### Dependence of the minimum optical phonon frequency of GaInP2 (R3m) on biaxial strain in the (10-10) plane

This section determines the biaxial strain in the (10-10) plane required for GaInP2 (R3m) to reach a minimum optical phonon frequency of 55 cm⁻¹ within 1 cm⁻¹. All runs were performed in VASP 6.6.1 at the PBE level. Runs can be carried out at -3.6, -2.4, -1.2 and 0 % and at no other settings.

The first run, at 0 %, gave 65 cm⁻¹. The first run was made at the extreme end of the available settings, and its result was too high. Only settings on one side therefore remain, and −2.4 % was taken next. It gave 58 cm⁻¹. From a straight line through the last two points, the target is expected at approximately −3.4 %, so the nearest available setting, −3.6 %, was used next, giving 55 cm⁻¹. The target of 55 cm⁻¹ is thereby met within the tolerance, and the search was stopped.

The sequence of runs is reproduced in the table that follows.

```
strain (%)  min. optical phonon at Γ (cm⁻¹)
0                                        65
−2.4                                     58
−3.6                                     55
```